The linear thermal expansion coefficient at 300 K of AuSb2 (Pa-3) is to be brought to 5.39 ×10⁻⁶/K, within 0.20 ×10⁻⁶/K, by choosing the pressure. The calculations use VASP 6.6.1 with PBEsol. Calculations can be done at 0, 2, 4 and 8 GPa and at no other setting.

At 0 GPa, the first run gives 9.46 ×10⁻⁶/K. A value that is too high at the outermost setting leaves a single direction open. The search therefore continues with 4 GPa and obtains 7.10 ×10⁻⁶/K.

By a linear estimate from the last two runs, the target lies at about 6.9 GPa. The next run is at 8 GPa, the nearest available setting, and gives 5.38 ×10⁻⁶/K. The result lies close enough to 5.39 ×10⁻⁶/K, so the search stops after three runs.